The biaxial strain in the (0001) plane is sought at which the band gap of YAlInN3 (P3m1) comes to 3.10 eV, within 0.01 eV. The band gap is calculated with B3LYP in VASP. Structures: relaxed with PBEsol before these calculations. Restriction: the setting is limited to -3, -2, -1 and 0 %.

The first run is at 0 % and gives 3.19 eV. Since the first run already sat at an end of the range and came out too high, every remaining candidate lies on one side of it. Next: −1 %. Result: 3.11 eV. That meets the target of 3.10 eV within the tolerance, so no further run is needed.